## Maximum zone-centre phonon frequency without LO shift among crystals of space group I-4

The task is to find, among 8 crystals of space group I-4, one with a maximum zone-centre phonon frequency without LO shift of 520.06 cm⁻¹, within 30.00 cm⁻¹. Candidates are calculated one by one with PBE in CP2K.

Below is the mean nearest-neighbour distance for each candidate, taken from earlier calculations.

```
candidate  mean nearest-neighbour distance (Å)
LiZnPS4                                 2.1674
GaPO4                                   1.6026
YTi2NbO8                                1.9094
GaInHgTe4                               2.7383
InCuSn2P4                               2.4162
BPO4                                    1.4899
YNbGe2O8                                1.8652
Al5As4P                                 2.4409
```

The choice rests on earlier results for crystals of space group I-4. In these, the maximum zone-centre phonon frequency without LO shift mostly falls as the mean nearest-neighbour distance rises.

The first candidate is YNbGe2O8. Its maximum zone-centre phonon frequency without LO shift comes out at 714.98 cm⁻¹. Too high. Next comes a crystal with a larger mean nearest-neighbour distance, LiZnPS4 (2.1674 Å). Result: 524.72 cm⁻¹. LiZnPS4 gives 524.72 cm⁻¹. This meets the target of 520.06 cm⁻¹. The search took two runs.